This section records a search among 14 crystals of space group C2/m for one with a band gap of 0.601 eV, within 0.100 eV. Each candidate was calculated in turn with TPSS in VASP 6.6.1. For the structures I relied on a prior relaxation with r2SCAN.

The table below gives the known mean atomic mass of every candidate.

| candidate | mean atomic mass (u) |
|---|---|
| NiCu5 | 63 |
| In2Co3Bi2 | 118 |
| Sc3Al2N5 | 26 |
| La2LuAlO6 | 58 |
| CdSnO3 | 56 |
| TiO2 | 27 |
| HfTa3C4 | 96 |
| Hf4CdPt | 170 |
| Sc5InN6 | 35 |
| HfMoN2O2 | 56 |
| HfSi3O8 | 33 |
| KSb2 | 94 |
| V3MoO8 | 31 |
| Hf2CN | 96 |

I relied on a trend seen in earlier results for crystals of space group C2/m: where the mean atomic mass is higher, the band gap mostly falls.

1. I started with In2Co3Bi2, which gives 0.000 eV.
2. Too low, so I looked for a lower mean atomic mass and took HfTa3C4 (96 u). The result is 0.000 eV.
3. That is too low, so I turned next to a crystal with a lower mean atomic mass: NiCu5, whose mean atomic mass is 63 u. It gives 0.000 eV.
4. Since the result is too low, the next candidate has a lower mean atomic mass. I chose Sc5InN6 (35 u), which gives 0.570 eV.

This is the crystal sought, with a value that matches 0.601 eV within the tolerance.